**Searching crystals of space group Pmm2 for a crystal with a given volume per atom**

We calculate the volume per atom of 14 crystals of space group Pmm2 one by one with LDA in VASP until one reaches 15.31 Å³ within 0.60 Å³.

Below, we list the mean atomic mass of each candidate, available before the search.

| candidate | mean atomic mass (u) |
|---|---|
| Zn2Hg2Te2SeS | 112.27 |
| NbMoSiC | 57.24 |
| ZrWN2 | 75.77 |
| La2ScTa | 125.93 |
| HfTiW2Si4 | 88.30 |
| SrTiSeO2 | 49.29 |
| Cu3Ag3Sn2 | 93.96 |
| In3Sb | 116.55 |
| CrWSiN | 69.48 |
| NbWSiC | 79.21 |
| La2Al3Pb | 94.33 |
| NbCrSiC | 46.25 |
| Mg3ZnPt3Sn | 105.28 |
| Cd2Hg2SeS3 | 100.14 |

The choice follows a trend from earlier results for crystals of space group Pmm2: where the mean atomic mass is higher, the volume per atom is mostly larger.

Our first calculation, for Mg3ZnPt3Sn, yields a volume per atom of 16.17 Å³. The last value lies above the target, so the next candidate needs a lower mean atomic mass. We choose Cd2Hg2SeS3 (100.14 u), which gives 25.24 Å³. For Cd2Hg2SeS3, the value moves the wrong way despite its mean atomic mass. So mean atomic mass is not the only factor, and the search continues. To bring the value down, we take NbMoSiC, a crystal with a lower mean atomic mass of 57.24 u. The result is 13.15 Å³. The linear estimate through the last two points is a mean atomic mass of 64.90 u. The nearest candidate still open is CrWSiN, with 69.48 u. The result is 11.40 Å³. The result for CrWSiN moves away from the target, against the rule of thumb, so mean atomic mass does not decide everything. We continue the search. We are below the target and move to a higher mean atomic mass: HfTiW2Si4, at 88.30 u, yields 15.02 Å³. The result identifies this crystal as the one sought, which completes the search.